# Finding the strain along [001] under uniaxial stress at which ZnSnP2 (I-42d) reaches the wanted mean nearest-neighbour distance

For ZnSnP2 (I-42d), the aim is to find the strain along [001] under uniaxial stress at which the mean nearest-neighbour distance becomes 2.414 Å, within 0.001 Å. This was done with PBE+D3(BJ), using SIESTA. I should say that runs are possible at -3, -1.5, 0, +1.5 and +3 % and at nothing in between.

The first setting tried was 0 %, and it gave 2.422 Å. The value so far is too high. Since stretching a crystal usually moves its atoms apart, the next setting belongs on the side that corrects this, so I tried -1.5 %, which gives 2.418 Å. Drawing a straight line through the last two results puts the target at roughly -3.0 %. The closest setting I could use was -3 %, and it gave 2.414 Å. This result is close enough to 2.414 Å, so no further runs are needed. The search took three runs in total.